## Exercise: setting the volume per atom of BaSn2PbO6 (P4/mmm) by changing the pressure

In this exercise, we look for the pressure at which BaSn2PbO6 (P4/mmm) has a volume per atom of 13.2 Å³, to within 0.1 Å³. The calculations use PET-OMat-S in UPET. The available runs cover 0, 5, 10 and 15 GPa, and no other settings.

Our first run is at 5 GPa. The result is 13.9 Å³. We move to 15 GPa, since the value so far is too high and pressure lowers the volume per atom. This run gives 13.2 Å³. That meets the target of 13.2 Å³ within the tolerance, and the search ends.